Target volume per atom of PbZrO3 (P4mm): determination of the required biaxial strain in the (100) plane

The biaxial strain in the (100) plane at which the volume per atom of PbZrO3 (P4mm) reaches 15.447 Å³ within 0.030 Å³ is sought. It is determined by CHGNet 0.3.0 calculations with the chgnet package. Calculations can be carried out only at -1.5, -0.75, 0, +0.75 and +1.5 %.

At 0 %, a value of 15.319 Å³ is obtained. It is known that stretching a crystal usually gives it more volume. With the current value too low, +0.75 % was therefore chosen next, and 15.463 Å³ was obtained. This result lies within the tolerance of the target value, so no further runs were made.